Using the unnamed code with r2SCAN+D3(BJ), we locate the strain along [11-20] under uniaxial stress at which NbN (WC type) reaches a mean nearest-neighbour distance of 2.223 Å to within 0.001 Å. The available settings are limited to -3, -2, -1 and 0 %.

Our starting point is -1 %, with a result of 2.216 Å. So far the result is too low. From physics, stretching a crystal usually moves its atoms apart. This points to 0 %, and the run gives 2.223 Å. The result meets the target of 2.223 Å within the tolerance, so the search stops after two runs.